Which of 9 crystals of three elements has an effective hole mass of 0.797 mₑ, within 0.060 mₑ? The effective hole mass is calculated with GLLB-SC in GPAW 26.7.0, one candidate at a time. The structures used here are r2SCAN relaxations. From earlier calculations, the minimum direct gap is known for every candidate:

```
candidate         structure  minimum direct gap (eV)
B3As2P                 Imm2                      2.4
Mg5HgS6                P3m1                      2.7
MgPbS2                 P3m1                      3.0
MgSnSe3                 R-3                      1.2
Si2Ge2Sn                 Cm                      0.8
SrCa2As2              P-3m1                      3.3
PbTiO3     cubic perovskite                      3.1
HfTi3O8                  P2                      4.9
K2ZrO3                 Pnma                      7.6
```

In earlier results for crystals of three elements, minimum direct gap and effective hole mass mostly rise together. A candidate with a larger minimum direct gap is therefore expected to have a larger effective hole mass. The search starts with B3As2P, which gives 0.260 mₑ. The result falls short of the target, so a crystal with a larger minimum direct gap follows. SrCa2As2, with 3.3 eV, gives 0.630 mₑ. Below the target. HfTi3O8 has a larger minimum direct gap, 4.9 eV, and gives 1.690 mₑ. After three runs, no match has been found. The results and the guiding rule place the minimum direct gap of the wanted crystal between 3.3 eV and 4.9 eV, but no untried candidate lies in that interval. The nearest value came from SrCa2As2: 0.630 mₑ.